## Finding the pressure that gives CS14 (R-3m) the effective hole mass we want

The question here is simple: which pressure gives CS14 (R-3m) an effective hole mass of 2.417 mₑ, to within 0.030 mₑ? We answer it step by step with r2SCAN+rVV10 calculations in VASP. These calculations start from crystal structures that had been relaxed with another method, namely HSE06+D3. You cannot pick any setting you like, though. A run can be carried out at 0, 0.5, 1 and 2 GPa only.

We begin at 0 GPa, which gives 2.967 mₑ. Our first run sat at one end of the range of settings, and the value it gave was too high. The only way forward is towards the other end, so we try 1 GPa next and obtain 2.403 mₑ. The result is close enough to the target value of 2.417 mₑ, so no further runs are needed.